Looking for the right elastic constant C33 among crystals that contain cobalt

The question is which of 10 crystals that contain cobalt reaches an elastic constant C33 of 25.07 GPa, give or take 1.00 GPa. Each candidate gets its own rVV10 calculation in the unnamed plane-wave code. The table below collects the mean nearest-neighbour distance of the candidates, as found in earlier calculations.

```
candidate,structure,mean nearest-neighbour distance (Å)
TiCoCl6,R3,2.38
Ga2CoS4,P-3m1,2.31
CrCo2S4,P-42m,2.17
Co3IrSi4,R3,2.35
CdCoSe2,P-4m2,2.64
Co2CCl2,P-3m1,2.19
CoCl2,R-3m,2.45
CoCuSe2,P-4m2,2.42
CoCl2,CdI2 type,2.45
ZnCoSe2,P-4m2,2.50
```

Earlier results for crystals that contain cobalt show that those with a larger mean nearest-neighbour distance mostly have a lower elastic constant C33. We can use that to guide the choice. Our first calculation is for Co2CCl2, and it gives 62.50 GPa. Since the result is above the target, we pick Ga2CoS4 with its larger mean nearest-neighbour distance of 2.31 Å. That gives 62.29 GPa. The value being too high, the search turns to Co3IrSi4, which has a larger mean nearest-neighbour distance (2.35 Å). Its calculated value is 372.68 GPa. So Co3IrSi4 took us further from the target, even though mean nearest-neighbour distance said otherwise. Mean nearest-neighbour distance is only a rough guide, and the search continues. Since the result is above the target, we pick CdCoSe2 with its larger mean nearest-neighbour distance of 2.64 Å. That gives 24.64 GPa. This crystal fits, and the search ends after four runs.